## Finding the pressure that gives In6GeS (P-6m2) the wanted lattice parameter c

At which pressure does the lattice parameter c of In6GeS (P-6m2) come to 11.76 Å, within 0.02 Å? We answer this with MACE-MPA-0 calculations in MACE. The workflow supports runs at 0, 0.5, 1, 1.5 and 2 GPa and at no other settings.

Our first run is at 1.5 GPa and gives 11.85 Å.
So far the result is too high. We know that pressure usually shortens the lattice parameters, and that points the search toward 2 GPa. The run with 2 GPa gave 11.76 Å.
That is inside the tolerance for a target of 11.76 Å, so we stop after two runs.